For Nb3W (P4/mmm), I want the biaxial strain in the (100) plane that puts the volume per atom at 17.60 Å³, within 0.01 Å³. The runs use PW91 in VASP 6.6.1. I can give results for -0.8, 0, +0.8 and +1.6 % only, since these are the settings at which runs are possible.

I start at +0.8 %, which gives 17.73 Å³.

The last result was too high. Since stretching a crystal usually gives it more volume, the target lies toward -0.8 %, and that run gave 17.60 Å³. This is within the tolerance, so I stopped after two runs.